From a set of 9 crystals of space group Fmm2, a crystal with a density of states near the Fermi level of 0.32 states/eV per atom, allowing a deviation of 0.02 states/eV per atom, is to be found. Each candidate is calculated individually in VASP 6.6.1 at the PBE level.

The volume per atom of each candidate, known from earlier calculations, is listed below.

| candidate | volume per atom (Å³) |
|---|---|
| Li2Au2Sn2Sb3As | 26.720 |
| FeNi3B2 | 8.865 |
| Fe2NiPtB2 | 9.952 |
| W3GePb5 | 22.053 |
| W3GeSn5 | 19.253 |
| FePd3B2 | 11.398 |
| Ba2Ru2N3F3 | 19.561 |
| FePt3B2 | 11.827 |
| Cu2PbP2Cl2 | 23.454 |

For crystals of space group Fmm2, it is known from earlier results that a larger volume per atom is mostly accompanied by a lower density of states near the Fermi level. This trend is used to select the next candidate. For Li2Au2Sn2Sb3As, the first candidate, the calculated density of states near the Fermi level is 0.20 states/eV per atom. The last result falls short of the target. A candidate with a smaller volume per atom is therefore calculated: Cu2PbP2Cl2 (23.454 Å³), which yields 0.33 states/eV per atom. This crystal is therefore accepted as the one looked for, and the search is concluded.